The longitudinal speed of sound across crystals that contain gallium: locating a target value

Which of 11 crystals that contain gallium has a longitudinal speed of sound of 3.985 km/s (tolerance 0.100 km/s)? Candidates are evaluated sequentially with SevenNet-l3i5 in SevenNet.

For each candidate, the volume per atom is available from earlier calculations and is given in the table below.

| candidate | structure | volume per atom (Å³) |
|---|---|---|
| GaInSe2 | P2/m | 24.47 |
| Ga3InO6 | R3 | 10.81 |
| Ga3InCu4O8 | P-3m1 | 12.05 |
| ScAl2GaO6 | R3 | 9.74 |
| AlGaI6O18 | P3 | 15.13 |
| ScGaBi2O6 | R3 | 13.19 |
| YGa2InO6 | R3 | 11.98 |
| Lu6AlGaO12 | R-3 | 12.69 |
| Al3GaTeSeS2 | P1 | 26.77 |
| Al7GaAu4 | P-43m | 18.71 |
| GaInCu2O5 | P6_3/mmc | 12.02 |

The selection is guided by earlier results for crystals that contain gallium: in these, the longitudinal speed of sound mostly falls as the volume per atom rises. The first candidate, GaInCu2O5, gives a longitudinal speed of sound of 5.477 km/s. Since the result is too high, the next candidate has a larger volume per atom. Al7GaAu4, with 18.71 Å³, gives 3.940 km/s. This crystal meets the criterion. The search ends after two runs.